Which pressure brings the mean nearest-neighbour distance of ThRh2 (P6_3/mmc) to 2.780 Å, within 0.002 Å? r2SCAN calculations in the unnamed plane-wave code give the answer. We can run at 0, 1.5, 3, 4.5 and 6 GPa only.

At 0 GPa, the first run gives 2.798 Å.

Because pressure usually brings the atoms closer together, a value that is too high points to 1.5 GPa as the next setting. It gives 2.789 Å.

From the last two runs, a straight line points to about 3.0 GPa. Running at the nearest setting, 3 GPa, gives 2.781 Å.

This is within tolerance of the target, so the search ends.